Which of 11 crystals that contain cobalt has a formation energy of -0.8626 eV/atom, within 0.0200 eV/atom? The formation energy was calculated for one candidate at a time with PW91 in GPAW 26.7.0.

Earlier calculations provide the mean nearest-neighbour distance for every candidate, as given in the following table.

```
candidate    structure  mean nearest-neighbour distance (Å)
CoNiRuSi6         P3m1                                 2.34
CoPtO2            R-3m                                 1.94
TaNbCo6          P-6m2                                 2.49
FeCo         CsCl type                                 2.47
CoCu           WC type                                 2.50
Lu2Ga8Co        P4/mmm                                 2.74
FeCo3       Cu3Au type                                 2.51
CoPt         CsCl type                                 2.61
Co3IrSi3Ge          R3                                 2.36
TiTaCo6          P-6m2                                 2.48
CoSi         CsCl type                                 2.42
```

In earlier results for crystals that contain cobalt, crystals with a larger mean nearest-neighbour distance have mostly shown a higher formation energy. This observation is used to choose among the candidates.

For Lu2Ga8Co, the first candidate, the calculated formation energy is -0.4491 eV/atom. As the result exceeds the target, the search moves to a smaller mean nearest-neighbour distance. The next candidate, TiTaCo6 (2.48 Å), yields -0.2374 eV/atom. With TiTaCo6, the result departed from the target despite the rule of thumb. Other factors besides the mean nearest-neighbour distance evidently play a part, and the search goes on. As the result exceeds the target, the search moves to a smaller mean nearest-neighbour distance. The next candidate, CoPtO2 (1.94 Å), yields -0.8756 eV/atom. The result falls within the tolerance, so this crystal is the one that was looked for, and the search ends after three runs.